The search covered 11 crystals that contain magnesium, and the aim was a shear modulus of 62 GPa, within 2 GPa. The shear modulus was obtained for each candidate in turn with PET-OMat-S in UPET 0.3.1.

Earlier calculations had already given the volume per atom for every candidate. These values are collected below.

```
candidate,volume per atom (Å³)
MgSiO3 (R-3),9.1
Mg2AlCuSe4 (I-42m),24.5
Mg2Zn5CdTe8 (R3m),31.6
MgCdO2 (P4/mmm),12.0
Mg2MnSe3 (Immm),20.7
MgSc4ZnSe8 (F-43m),24.8
Mg4PbAs2P2 (P4/mmm),25.5
La3Mg3Ga2Tl (P-6),26.8
Mg3CdO4 (Cm),13.3
Mg4Cd4Se3S5 (R3m),26.0
GdMg2Pt9 (R-3m),18.0
```

Among crystals that contain magnesium, a larger volume per atom had mostly gone with a lower shear modulus in earlier results. The choice of candidates followed this trend. For Mg4PbAs2P2, the first candidate, the shear modulus was 15 GPa. Since the result was too low, the search moved to Mg3CdO4, a crystal with a smaller volume per atom of 13.3 Å³. Its value was 38 GPa. The result fell short of the target, and a candidate with a smaller volume per atom was chosen, MgSiO3 at 9.1 Å³. This gave 118 GPa. A straight line through the two most recent results met the target at a volume per atom of about 12.0 Å³. Since MgCdO2 came nearest with 12.0 Å³, it was taken next and gave 63 GPa. The crystal examined last was accordingly the one being looked for.